A survey of crystals with the zinc-blende structure in search of a wanted lattice parameter a

Which of 11 crystals with the zinc-blende structure has a lattice parameter a of 6.5897 Å, within 0.0800 Å? We answer this by calculating candidates one by one with PW91 in GPAW.

The candidates and their known mean atomic mass are these:

| candidate | mean atomic mass (u) |
|---|---|
| InSb | 118.3 |
| BN | 12.4 |
| CdTe | 120.0 |
| InAs | 94.9 |
| CdS | 72.2 |
| SiPb | 117.6 |
| BAs | 42.9 |
| ZnS | 48.7 |
| HgO | 108.3 |
| BP | 20.9 |
| NiSb | 90.2 |

Since earlier results for crystals with the zinc-blende structure show that a higher mean atomic mass mostly goes with a larger lattice parameter a, this trend serves as a guide in the search.

1. The search opens with BP, whose lattice parameter a is 4.5480 Å.
2. That falls short, so a crystal with a higher mean atomic mass is next. For SiPb, with a mean atomic mass of 117.6 u, we find 6.2702 Å.
3. This is too low, so we turn to a crystal with a higher mean atomic mass: CdTe, with 120.0 u. It gives 6.5896 Å.

This is the crystal that was sought, so the search ends here.